Let's find, for ScAl3C3 (P6_3/mmc), the biaxial strain in the (0001) plane at which the mean nearest-neighbour distance is 2.074 Å, allowing 0.001 Å either way. The calculations are done with PET-OMAD-S in UPET. The runs available to us cover 0, +0.75, +1.5 and +2.25 %, and nothing in between.

At 0 %, the first calculation comes out at 2.059 Å.

So far the result is too low. We know that stretching a crystal usually moves its atoms apart. That points us to +0.75 %, which comes out at 2.067 Å.

Drawing a straight line through these two points, the target falls at roughly +1.41 %. We go to +1.5 %, the closest setting we can use, and get 2.074 Å.

Here the result is inside the tolerance, and the search is done after three runs.